Here the aim is to find, among 9 crystals of space group I-4m2, one with a transverse speed of sound of 1.52 km/s, within 0.08 km/s. The calculations use LDA in SIESTA and cover one candidate at a time.

The table below lists the mean nearest-neighbour distance of each candidate. These values come from earlier calculations.

| candidate | mean nearest-neighbour distance (Å) |
|---|---|
| MgZn2SeS2 | 2.35 |
| AlIn2P3 | 2.45 |
| YSc2InN4 | 2.22 |
| CdHgSeS | 2.55 |
| Al2CuAsS2 | 2.30 |
| Al2CuAsTe2 | 2.49 |
| Cd3Te2Se | 2.71 |
| Al2CuAsSe2 | 2.40 |
| Al3As2P | 2.41 |

Earlier results for crystals of space group I-4m2 show that those with a larger mean nearest-neighbour distance mostly have a lower transverse speed of sound. This guides the choice.

The search starts with MgZn2SeS2. It gives 2.46 km/s. The result is too high. The next candidate is AlIn2P3, with a larger mean nearest-neighbour distance of 2.45 Å. It gives 3.02 km/s. For AlIn2P3, the value moved away from the target, against the rule. The mean nearest-neighbour distance alone does not decide the result. The search continues. Since the result is too high, Cd3Te2Se is chosen next for its larger mean nearest-neighbour distance of 2.71 Å, and it gives 1.55 km/s. This is the crystal that was looked for. The search ends here.